We seek, among 8 crystals of space group P4/mmm that contain nitrogen, a crystal with a Fermi velocity of 8.48 ×10⁵ m/s. A deviation of 0.10 ×10⁵ m/s is accepted. Each candidate is calculated separately with PBE, using CP2K. A prior relaxation with PBEsol provided the crystal structures. Each candidate is listed with its mean atomic mass, which is known beforehand.

<table>
<tr><th>candidate</th><th>mean atomic mass (u)</th></tr>
<tr><td>ZrNbCN</td><td>52.5</td></tr>
<tr><td>ZrVN2</td><td>42.5</td></tr>
<tr><td>ZrTiN2</td><td>41.8</td></tr>
<tr><td>Hf2CN</td><td>95.7</td></tr>
<tr><td>Nb2CN</td><td>53.0</td></tr>
<tr><td>HfTiCN</td><td>63.1</td></tr>
<tr><td>TiCrN2</td><td>32.0</td></tr>
<tr><td>ZrHfCN</td><td>73.9</td></tr>
</table>

Earlier results suggest a rule that holds for crystals of space group P4/mmm that contain nitrogen. Where the mean atomic mass is higher, the Fermi velocity is mostly higher as well. We follow this rule in choosing candidates. The first candidate is TiCrN2. Its Fermi velocity comes out as 5.82 ×10⁵ m/s. The result lies below the target. We therefore turn to a crystal with a higher mean atomic mass: Nb2CN, at 53.0 u. Its value is 8.43 ×10⁵ m/s. The result matches the target of 8.48 ×10⁵ m/s. This crystal is the one sought.